Exercise: the energy above the undeformed crystal of CdS (wurtzite) as a function of the uniaxial strain along z

Problem: at which uniaxial strain along z does the energy above the undeformed crystal of CdS (wurtzite) reach 0.9 meV/atom, within 0.3 meV/atom? We answer this with PBEsol calculations in the unnamed plane-wave code. Calculations are available only at the following settings: +0.6, +1.2, +1.8, +2.4 and +3 %.

Starting at +1.8 %, the calculation yields 2.3 meV/atom. The value so far is too high. Because the energy rises as the crystal is deformed further, the next setting should lie on the side this indicates, so we try +1.2 %. It gives 1.0 meV/atom. We have reached the target of 0.9 meV/atom within the tolerance, so we stop.